Find the biaxial strain in the (111) plane at which Cu4ICl3 (P-43m) has a maximum zone-centre phonon frequency without LO shift of 240.14 cm⁻¹, within 1.00 cm⁻¹. The runs use PBEsol in GPAW 26.7.0. The available settings are limited to -3, -2, -1 and 0 %.

Start at −1 %: the result is 242.57 cm⁻¹. One run above the target fixes no direction, so a second is made at −3 %, giving 262.39 cm⁻¹. The last step led away from the target. At 0 %, the other side, the result is 236.00 cm⁻¹. The search ends without a match: −1 % and 0 % are neighbouring settings whose results bracket 240.14 cm⁻¹, yet both miss the tolerance. Closest is −1 % (242.57 cm⁻¹). Linear interpolation places 240.14 cm⁻¹ at about −0.6 %.